## How to pick, from crystals of space group P2/m that contain oxygen, a crystal with a given transverse speed of sound

Here we search among 13 crystals of space group P2/m that contain oxygen for a crystal with a transverse speed of sound of 5.8 km/s, give or take 0.2 km/s. Each candidate is calculated separately with MACE-MPA-0+D3(BJ) in MACE 0.3.16.

We can draw on earlier calculations here, since they give the volume per atom of every candidate. The table that follows summarizes them.

\begin{tabular}{lr}
\hline
candidate & volume per atom (Å³) \\
\hline
Si3GeO8 & 8.3 \\
BaSrAs4O12 & 13.3 \\
BaSrP4O12 & 11.3 \\
Mg4TiSnO8 & 10.8 \\
TlCu7O4 & 14.1 \\
Si3SnO8 & 9.0 \\
ZrSi3O8 & 9.1 \\
Mg4ZrSnO8 & 11.5 \\
BaSrBi4O12 & 17.2 \\
SrCaLi8B4O12 & 10.3 \\
TiSi3O8 & 8.5 \\
GaInCu2O4 & 12.6 \\
Al2GaInCu4O8 & 11.3 \\
\hline
\end{tabular}

We can let earlier results guide the search. Among crystals of space group P2/m that contain oxygen, those with a larger volume per atom have mostly shown a lower transverse speed of sound.

For BaSrAs4O12, the first candidate, the result is 3.3 km/s.

This is too low, so we next try a crystal with a smaller volume per atom: ZrSi3O8, whose volume per atom is 9.1 Å³. It gives 5.9 km/s.

With this result we have found the crystal we were after, and no further calculations are needed. In total, the search for 5.8 km/s took two runs.